The aim is to identify which of 13 crystals that contain nitrogen has a density of 6.089 g/cm³ within 0.200 g/cm³. Candidates are calculated one after another with MACE-MPA-0 in MACE 0.3.16. The following table gives the known mean atomic mass of every candidate.

```
candidate    structure  mean atomic mass (u)
Nb4CN3            Pmm2                    53
Ta2WN3              P3                    98
YSc2Ga2InN6         C2                    43
AlIn5As5N           Pm                    82
Zr3MoN4           Cmmm                    53
YSc3AlInN6        Pmm2                    37
YGa2N3           P-3m1                    45
Sc2AlInN4         Pmm2                    36
Ga4AsPN2            Pm                    52
YSc2N3           P-3m1                    37
TaInN2O           C2/m                    68
MgSnN2          Pna2_1                    43
Zr3RuN4         I4/mmm                    54
```

Earlier results for crystals that contain nitrogen show that those with a higher mean atomic mass mostly have a higher density. This is used to guide the choice of candidates.

A first calculation is made for YGa2N3, yielding 6.595 g/cm³. A lower mean atomic mass is sought in the next candidate because the last result lies above the target. This leads to YSc2Ga2InN6, with 43 u, which gives 6.098 g/cm³. The target is thereby met within the tolerance, and this crystal is taken as the one looked for.